### Matching a target minimum direct gap within a set of crystals that contain magnesium

The question addressed is which of 9 crystals that contain magnesium reaches a minimum direct gap of 4.69 eV, within 0.10 eV. The minimum direct gap is obtained candidate by candidate from PBEsol+SOC calculations in VASP. Prior to these calculations, all structures were relaxed with PBEsol. For all candidates, the mean atomic mass is available in advance, as shown below.

| candidate | structure | mean atomic mass (u) |
|---|---|---|
| MgGeN2 | P3m1 | 31 |
| MgGaInTe4 | I-4 | 103 |
| Mg3HgSeS3 | P3m1 | 56 |
| MgO | rock salt | 20 |
| MgZnTe2 | R3m | 86 |
| KMgF3 | cubic perovskite | 24 |
| Mg4Se3S | P-43m | 46 |
| BaMg2P2 | P-3m1 | 50 |
| CaMg2Hg3O6 | C2/m | 66 |

The choice of candidates is guided by earlier results for crystals that contain magnesium, in which a higher mean atomic mass mostly accompanies a smaller minimum direct gap.

1. Starting with CaMg2Hg3O6, one obtains a minimum direct gap of 2.29 eV.
2. As the result falls short of the target, the next candidate should have a lower mean atomic mass. MgGeN2, at 31 u, is chosen and yields 0.20 eV.
3. The result for MgGeN2 moved away from the target, contrary to the rule of thumb. The mean atomic mass is evidently not the only factor, and the search continues. Since the result is too low, the search moves to a lower mean atomic mass. The candidate MgO, whose mean atomic mass is 20 u, gives 4.64 eV.

It is thus the crystal that was sought, and the search ends here.